For Co2NiMo2 (I4/mmm), the biaxial strain in the (110) plane is varied until the density is 9.901 g/cm³ within 0.008 g/cm³. All runs use PBEsol in the unnamed plane-wave code. No settings other than 0, +0.75, +1.5 and +2.25 % are available for runs.

A first run at 0 % yields 9.921 g/cm³.

The value so far is too high. Since stretching a crystal usually lowers its density, the next run uses +0.75 %, which gives 9.883 g/cm³.

The search ends without a match. The results for 0 % and +0.75 %, which are neighbours, bracket 9.901 g/cm³, yet both fall outside the tolerance. The closest is +0.75 % at 9.883 g/cm³, and linear interpolation puts the target near +0.39 %.